**Crystals of space group C2 screened for a given band gap**

This search went through 11 crystals of space group C2 to find one with a band gap of 5.169 eV, within 0.200 eV, with the band gap obtained for each candidate in turn from HSE06@PBE calculations in GPAW. Before these calculations, the structures were relaxed with PBE. The mean atomic mass of each candidate was already known and is listed below.

\begin{tabular}{lr}
\hline
candidate & mean atomic mass (u) \\
\hline
SrCaZr2Nb4O16 & 39 \\
Ge2SnO6 & 40 \\
PdPtF8 & 45 \\
Si2CO6 & 18 \\
Al2B3As5 & 46 \\
AlGa3In2As6 & 76 \\
LaYSi2O7 & 36 \\
ZnHg2S3 & 94 \\
LaYNb2O8 & 45 \\
Si3GeSn2N8 & 36 \\
K6TaNbSe16 & 74 \\
\hline
\end{tabular}

The choice of the next candidate followed earlier results for crystals of space group C2, in which a higher mean atomic mass was mostly accompanied by a smaller band gap. We started with LaYSi2O7, which gave 6.653 eV. The result was above the target, and we moved to a higher mean atomic mass with Al2B3As5 (46 u), which gave 1.624 eV. The last two results, joined by a straight line, suggested a mean atomic mass of about 39 u. The next run was therefore for SrCaZr2Nb4O16, at 39 u, and gave 5.147 eV. This was the crystal in question, found after three runs.